Volume per atom of BeSe (zinc blende) tuned by share of Se replaced by S

The question was at which share of Se replaced by S the volume per atom of BeSe (zinc blende) came to 16.4 Å³, within 0.1 Å³. This was answered by LAK calculations in VASP. Runs were possible only at 0, 25, 50, 75 and 100 %.

Started at 75 %. Result: 15.3 Å³. Too low. With only one point the direction was not known, so a second run followed at 50 %, giving 16.1 Å³.

The change went toward the target but did not reach it. A run further on, at 0 %, gave 17.6 Å³. The target lay between the results at 0 % and 50 %, so the next run was at 25 %, between them. It gave 16.8 Å³. Neither 25 % nor 50 % gave a result within the tolerance, although the target of 16.4 Å³ fell between them and no setting lay between the two. The nearest result was 16.1 Å³, from 50 %. Interpolating linearly between them gave an estimate of about 39 %.